The goal here is to find, among 11 point defects in crystals that contain gallium, a crystal with a defect formation energy of 1.69 eV, within 0.30 eV. Each candidate is calculated separately with r2SCAN+D3(BJ)-ATM in the unnamed plane-wave code. We start from the outward shift of the neighbours of each candidate, which earlier calculations have already provided:

| candidate | crystal structure | defect | mean outward shift of neighbours (Å) |
|---|---|---|---|
| Al3Ga2InN6 | Pm | N-on-Al antisite (site 3 of 3), cell of 24 atoms | 0.1 |
| Ga3InSb3As | Amm2 | Sb vacancy (next to 2 Ga and 2 In), cell of 31 atoms | -0.5 |
| GaInAs2 | R3m | As-on-In antisite, cell of 28 atoms | 0.0 |
| ScGa2N3 | P6_3mc | Ga vacancy (site 1 of 2), cell of 47 atoms | 0.2 |
| Ga4In2SeS5 | – | Ga vacancy (site 3 of 4), sheet, cell of 35 atoms | -0.7 |
| Sc2GaInO6 | Cm | Ga-on-Sc antisite (site 2 of 2), cell of 30 atoms | 0.0 |
| Al2Ga2SnO8 | C2/m | Ga vacancy, cell of 38 atoms | 0.2 |
| Ga3InSb4 | Amm2 | Sb vacancy (next to 4 Ga), cell of 31 atoms | -0.1 |
| Ga4B2SbP5 | P3m1 | P-on-B antisite (site 2 of 2), cell of 36 atoms | 0.0 |
| MgGa2GeN4 | I-4 | Mg vacancy, cell of 39 atoms | 0.1 |
| AlGaInAs3 | Cm | As vacancy (next to 2 Al and 2 In), cell of 35 atoms | -0.2 |

The choice of candidate is guided by earlier results for point defects in crystals that contain gallium, in which a larger outward shift of the neighbours mostly came with a higher defect formation energy. First, we calculate the Sb vacancy in Ga3InSb4. The result is 3.53 eV. Since the result is above the target, we look for a smaller outward shift of the neighbours. The As vacancy in AlGaInAs3, at -0.2 Å, gives 3.30 eV. Too high. The next choice is the Sb vacancy in Ga3InSb3As, with a smaller outward shift of the neighbours of -0.5 Å, and it yields 1.60 eV. With a result this close to 1.69 eV, this crystal is the answer, found after three runs.